Using PBE in VASP 6.6.1, candidates from 13 crystals that contain arsenic are calculated in turn to find a minimum direct gap of 0.79 eV, within 0.05 eV.

Candidates with their known mean atomic mass:

| candidate | structure | mean atomic mass (u) |
|---|---|---|
| AuAsO2 | R-3m | 76 |
| Tl6SbAsO6 | Cm | 108 |
| CaBe2As2 | P-3m1 | 42 |
| In5AsP4 | I-4m2 | 77 |
| Ba2Cd2BiAsF2 | P4mm | 103 |
| InAg2AsO4 | I-42m | 59 |
| Na3VAs2Cl2 | Fmm2 | 43 |
| BaSrMg4As4 | P-3m1 | 62 |
| CsNaGeAs2 | Ima2 | 76 |
| NbAsO5 | Cc | 35 |
| Al6GaAs6P | Imm2 | 51 |
| Al3GaAsP3 | Pmm2 | 40 |
| RuOsAs4 | P2/m | 98 |

Earlier results for crystals that contain arsenic show that those with a higher mean atomic mass mostly have a smaller minimum direct gap. This guides the choice.

A first calculation for CaBe2As2 gives 1.36 eV.

The value lies above the target. A higher mean atomic mass is called for, and BaSrMg4As4, at 62 u, gives 1.37 eV.

For BaSrMg4As4 the value moved away from the target, against the rule of thumb. The mean atomic mass alone does not decide, and the search continues. Since the value is too high, RuOsAs4 is tried next for its higher mean atomic mass of 98 u. It gives 0.76 eV.

The search ends here, with this crystal as the answer.